## Setting pressure so that GaInN2 (R-3m) has the wanted maximum zone-centre phonon frequency without LO shift

Question: at which pressure does the maximum zone-centre phonon frequency without LO shift of GaInN2 (R-3m) reach 556.7 cm⁻¹, within 4.0 cm⁻¹? Answered with MACE-MPA-0 calculations in MACE. The available settings are 0, 4, 8 and 16 GPa, and no runs can be made at other values.

At 0 GPa the calculation gives 536.7 cm⁻¹.
First run at an extreme setting: the value is too low. All remaining settings lie on one side of it. Next is 4 GPa, with a result of 556.7 cm⁻¹.
That lies close enough to the target of 556.7 cm⁻¹, and the search stops here after two runs.